**The pressure that brings RuMoN2 (P3m1) to a chosen lattice parameter c**

At what pressure does the lattice parameter c of RuMoN2 (P3m1) reach 11.1047 Å, within 0.0080 Å? Calculations with PET-OMAD-S in UPET 0.3.1 answer the question. The calculations could be run only at 0, 5, 10, 15 and 20 GPa.

A first run at 15 GPa returns 11.1375 Å. The result is too high. Basic physics says that pressure usually shortens the lattice parameters. This makes 20 GPa the sensible next setting. It returns 11.1010 Å. This result is close enough to the target of 11.1047 Å. The search is over after two runs.